## ScInS2 (P6_3/mmc): matching a target density by varying the biaxial strain in the (10-10) plane

The question was at which biaxial strain in the (10-10) plane the density of ScInS2 (P6_3/mmc) reached 4.17 g/cm³, within 0.01 g/cm³. We answered it with r2SCAN+rVV10+SOC calculations in the unnamed code. We could run the calculations at -1, -0.5, 0, +0.5 and +1 % and at no other settings.

We started at 0 %. The result was 4.20 g/cm³. So far the result was too high. It is known that stretching a crystal usually lowers its density. That pointed to +0.5 % as the next setting. The run gave 4.17 g/cm³. That fell within the tolerance. No further run was needed.